We look for the pressure that gives ZnPb2F6 (I4/mmm) a volume per atom of 13.485 Å³, to within 0.050 Å³. Each run is an r2SCAN+rVV10 calculation in the unnamed code. We may pick from 0, 2.5, 5 and 7.5 GPa. No other setting can be run.

First try: 7.5 GPa. This gives 12.496 Å³. We know that pressure lowers the volume per atom. The current value is too low. This points to 5 GPa as the next setting. The result is 12.779 Å³.

A straight line through the last two runs reaches the target near -1.2 GPa. The closest available setting is 0 GPa. It gives 13.477 Å³. The result matches 13.485 Å³ within the tolerance. We stop here.